This search looks for the biaxial strain in the (100) plane that brings the volume per atom of MoP2 (Cmc2_1) to 14.468 Å³ (tolerance 0.040 Å³). Calculations use HSE06 in the unnamed code. The available settings are limited to -2, -1, 0, +1 and +2 %, and the answer must be sought among these.

The first run, at +2 %, gives 14.814 Å³.

0 % is the next setting to try, since the current value is too high and stretching a crystal usually gives it more volume. It comes out at 14.393 Å³.

0 % and +2 % enclose the target. Trying +1 %, which sits between them, gives 14.598 Å³.

The target of 14.468 Å³ falls between the results for 0 % and +1 %, two neighbouring settings, but neither is within the tolerance. The closest is 0 %, at 14.393 Å³. A straight line between the two results reaches 14.468 Å³ at about +0.4 %.

To keep track, the runs just described are listed here in the order they were made.

```
strain (%)  volume per atom (Å³)
2                         14.814
0                         14.393
1                         14.598
```